# Strain along [110] under uniaxial stress required for a target mean nearest-neighbour distance in Ge (P4_32_12)

This entry documents a search for the strain along [110] under uniaxial stress at which Ge (P4_32_12) attains a mean nearest-neighbour distance of 2.506 Å (tolerance 0.001 Å), using Tersoff in LAMMPS. Calculations are available only at the following settings: -0.75, 0, +0.75 and +1.5 %.

The first run, at 0 %, gives 2.499 Å. As stretching a crystal usually moves its atoms apart, and the value obtained so far was too low, the search continued with +0.75 %. The result was 2.502 Å.

A linear estimate from the last two results places the target near +1.75 %. The closest setting, +1.5 %, gives 2.506 Å. This value lies within the tolerance of the target, and the search stops after three runs.